# Which of the crystals of space group P-3m1 has the wanted maximum zone-centre phonon frequency without LO shift

Which of these 14 crystals of space group P-3m1 has a maximum zone-centre phonon frequency without LO shift of 469.80 cm⁻¹, within 20.00 cm⁻¹? We find out by calculating one candidate after another with GFN1-xTB in tblite.

Known beforehand, the mean atomic mass of the candidates:

| candidate | mean atomic mass (u) |
|---|---|
| Ge2C | 52 |
| Ag3IBr2 | 102 |
| Si5Sn | 43 |
| W2SeS3 | 90 |
| WSeS | 98 |
| Si3Sn | 51 |
| LiW3S6 | 75 |
| Ag3Br2Cl | 86 |
| Cu3IBr2 | 80 |
| SiGe2 | 58 |
| V3WC4 | 48 |
| Ge3C | 57 |
| SiGe | 50 |
| Ti3CN2 | 31 |

Earlier results on crystals of space group P-3m1 link the two properties. Where the mean atomic mass is higher, the maximum zone-centre phonon frequency without LO shift is mostly lower, and this guides which candidate to try. The first run, for SiGe, gives 435.63 cm⁻¹. Since that is too low, we pick a crystal with a lower mean atomic mass, namely Si5Sn at 43 u. It gives 468.85 cm⁻¹. That settles it. This crystal is the one looked for.